Mean nearest-neighbour distance of LiAl2Rh (Heusler) as a function of biaxial strain in the (001) plane

The aim of this series of runs is to find the biaxial strain in the (001) plane at which the mean nearest-neighbour distance of LiAl2Rh (Heusler) reaches 2.6055 Å, within 0.0009 Å. Each run is a PBEsol calculation in GPAW. The settings available for runs are -1, 0, +1 and +2 %, and each run uses exactly one of them.

The search begins at +2 %, where the result is 2.6127 Å.

The result up to here was too high. Given that stretching a crystal usually moves its atoms apart, the appropriate next setting was +1 %, and it gave 2.6051 Å. As this lies within the tolerance of the target, the search ended at this point.